### Choosing among crystals that contain nitrogen by band gap

Exercise: which of 9 crystals that contain nitrogen has a band gap of 1.643 eV, within 0.060 eV? The band gap is calculated with HSE06+D3(BJ) in the unnamed plane-wave code, one candidate at a time. Before these calculations, the structures had been relaxed with PBE. Each candidate comes with a known mean atomic mass, shown in the table.

```
candidate   structure  mean atomic mass (u)
AlIn4Sb3N2        R3m                    88
Sc3Al2N5         C2/m                    26
Al4SbAs2N         R3m                    49
La2MoN2O2       P-6m2                    62
YSc2AlN4          R3m                    33
ScAlN2           R-3m                    25
GaIn2As2N        P3m1                    77
YSc4AlN6         C2/m                    32
YSc2GaN4          R3m                    38
```

Among crystals that contain nitrogen, a higher mean atomic mass mostly goes with a smaller band gap. This is known from earlier results, and it guides our choice.

1. First we calculate La2MoN2O2. This gives 0.000 eV.
2. The result lies below the target. So we turn to ScAlN2, which has a lower mean atomic mass of 25 u. Its value is 1.618 eV.

This matches the target of 1.643 eV, so this crystal is the answer.